### Screening crystals that contain niobium for a target shear modulus

The search looks among 16 crystals that contain niobium for one with a shear modulus of 106 GPa, to within 4 GPa. Candidates are calculated one after the other with PET-OMAD-S in UPET.

For each candidate, the volume per atom is already known from earlier calculations:

| candidate | volume per atom (Å³) |
|---|---|
| Ti4NbN5 (Immm) | 9.5 |
| Hf3Nb2Al3 (P6_3/mcm) | 18.5 |
| Rb2NbSbO6 (Fm-3m) | 13.1 |
| Li7NbO6 (R3) | 9.2 |
| Zr4NbN5 (R-3m) | 11.5 |
| Nb2Mo (Fmmm) | 16.7 |
| TaNbC2 (R-3m) | 11.0 |
| Nb2AsP (Cm) | 16.4 |
| NbW (Fd-3m) | 16.5 |
| ZrTaNbSi6 (P2) | 14.9 |
| TaNb2P3 (Cc) | 15.5 |
| NbGe2 (Cmcm) | 16.2 |
| NbRhPb (half-Heusler) | 20.0 |
| TaNbMo2As8 (Cm) | 17.1 |
| NbRuMo2 (F-43m) | 15.3 |
| NbReP2 (Pmm2) | 14.5 |

Among crystals that contain niobium, a larger volume per atom has mostly gone with a lower shear modulus in earlier results, and the search uses this as a guide.

The calculation for TaNbMo2As8, the first candidate, gives 80 GPa. The result is below the target. The next candidate, ZrTaNbSi6, has a smaller volume per atom of 14.9 Å³ and gives 108 GPa. This crystal is the one that was looked for, so the search ends after two runs.